# NiAs2 (Pnnm): locating a target maximum zone-centre phonon frequency without LO shift as a function of strain along [010] under uniaxial stress

This search addresses the strain along [010] under uniaxial stress at which NiAs2 (Pnnm) attains a maximum zone-centre phonon frequency without LO shift of 286.44 cm⁻¹ (tolerance 1.00 cm⁻¹), using UPET at the PET-OMat-S level. Runs could be performed at 0, +1.2, +2.4 and +3.6 % only.

The first run, at +1.2 %, gives 279.74 cm⁻¹. This falls short of the target, and with only one run available the direction of change is unknown. A run at +3.6 % gives 266.44 cm⁻¹. A linear estimate from the last two runs places the target near 0.0 %, so the closest available setting, 0 %, is used next and yields 285.82 cm⁻¹. This result is within the tolerance, so the search was concluded.

The calculations described above are collected below, ordered as they were performed.

```
strain (%)	max. phonon at Γ, no LO shift (cm⁻¹)
1.2	279.74
3.6	266.44
0	285.82
```